Finding the biaxial strain in its plane that gives GaSe (single layer) a set ionisation energy

At which biaxial strain in its plane would the ionisation energy of GaSe (single layer) come to 5.84 eV, within 0.01 eV? We answered this with PBEsol+D3 runs in GPAW 26.7.0. The search was limited to the settings for which runs were possible, namely 0, +0.75, +1.5 and +2.25 %.

At +2.25 %, the first result was 5.78 eV. Because the first run, at an extreme setting, already gave a value that was too low, the search could only move in one direction. +1.5 % came next and gave 5.81 eV. A straight line through the last two runs reached the target at about +0.75 %. The nearest available setting was +0.75 %, which gave 5.84 eV. The run at +0.75 % gave 5.84 eV, which met the target of 5.84 eV, after three runs.